I want the biaxial strain in the (111) plane at which PbF2 (fluorite) has a volume per atom of 16.395 Å³, to within 0.040 Å³. The runs are LDA calculations in CP2K 2026.2. My calculations are restricted to -3, -1.5, 0, +1.5 and +3 %, so the answer has to come from those runs.

Run 1, at 0 %, gives 16.189 Å³.

Stretching a crystal usually gives it more volume. With the current value too low, that points me to +1.5 %, and the run there gives 16.384 Å³. That is within the tolerance, so I stop here after two runs.